I look for a substitution energy of 0.365 eV, within 0.040 eV, among 10 molybdenum-doped crystals that contain selenium. Each candidate is calculated separately with PBE+D3(BJ) in GPAW.

Each candidate's change in volume per atom, taken from earlier calculations, is shown below.

```
candidate  crystal structure                      defect  change in volume (%)
WSeS                   P-6m2  Mo-doped, cell of 24 atoms                  -0.1
WSnSe2S2                P3m1  Mo-doped, cell of 24 atoms                  -0.1
VSbSe4                 P-6m2  Mo-doped, cell of 24 atoms                  -0.5
NbWSe4                 P-3m1  Mo-doped, cell of 36 atoms                   0.0
NbSeS                  P-6m2  Mo-doped, cell of 24 atoms                  -1.1
W3SeS5                    Cm  Mo-doped, cell of 27 atoms                  -0.1
NbWSe2S2               P-6m2  Mo-doped, cell of 24 atoms                   0.0
NbWTe2Se2               P3m1  Mo-doped, cell of 24 atoms                  -0.1
NbW3Se8                 Pmm2  Mo-doped, cell of 24 atoms                  -0.1
NbVSe4                 P-6m2  Mo-doped, cell of 24 atoms                  -0.7
```

For molybdenum-doped crystals that contain selenium, I know from earlier results that the substitution energy is mostly lower when the change in volume per atom is larger. I pick candidates accordingly.

Starting with Mo-doped NbVSe4: 0.550 eV.

Too high. Moving to a larger change in volume per atom, the next choice is Mo-doped VSbSe4 (-0.5 %), which yields 0.364 eV.

That matches 0.365 eV, so the search ends here.